Which of these 13 point defects in crystals that contain oxygen has a change in volume per atom of 2.251 %, within 0.200 %? I calculated the change in volume per atom with PBE in Quantum ESPRESSO, one candidate at a time.

From earlier calculations I have the distance to the site's neighbours for every candidate:

```
candidate   crystal structure                                                               defect  mean distance to neighbours (Å)
ZnBeO2                   P3m1                                                             16.7% In                           2.1912
LiCoO2                   R-3m                                            P-doped, cell of 28 atoms                           2.2331
ZnWO4                    P2/c                                           Nb-doped, cell of 24 atoms                           2.0281
BaZr2PbO6                Pmm2                                                              8.33% F                           2.2369
BaTiO3                    R3m                                           Sn-doped, cell of 35 atoms                           2.0754
Cu2SeO                  P-4m2                                                                25% F                           2.1194
LuYSi2O7                   C2                                                              4.76% N                           1.7126
MnPbO4                   Cmmm  Bi-doped, −1.2% biaxial strain in the (001) plane, cell of 24 atoms                           2.1921
SnSiO4                 C222_1                                           Sb-doped, cell of 24 atoms                           2.0099
Ba3SrNb2O9              P-3m1                                           Ta-doped, cell of 30 atoms                           1.9184
AlInCu2O4               P-3m1                                           Pb-doped, cell of 32 atoms                           2.3292
LaTaO4                 Cmc2_1                                            P-doped, cell of 24 atoms                           2.5158
BaSrRu2O6                Imm2                                                              16.7% N                           1.8041
```

Among point defects in crystals that contain oxygen, a larger distance to the site's neighbours has mostly gone with a larger change in volume per atom in earlier results, so I let that guide which candidate to try.

First candidate: Pb-doped AlInCu2O4, with 7.284 %. Since the result is above the target, I picked BaSrRu2O6 with 16.7% N, with a smaller distance to the site's neighbours of 1.8041 Å. Its result is -0.785 %. Drawing a straight line through the last two results points to a distance to the site's neighbours near 2.0017 Å. I ran Sb-doped SnSiO4, with 2.0099 Å, and got 1.306 %. Linear estimate: distance to the site's neighbours of about 2.1029 Å. Nearest candidate left: Cu2SeO with 25% F (2.1194 Å), result 2.155 %. Done: Cu2SeO with 25% F gives 2.155 %, which is within tolerance, after four runs in total.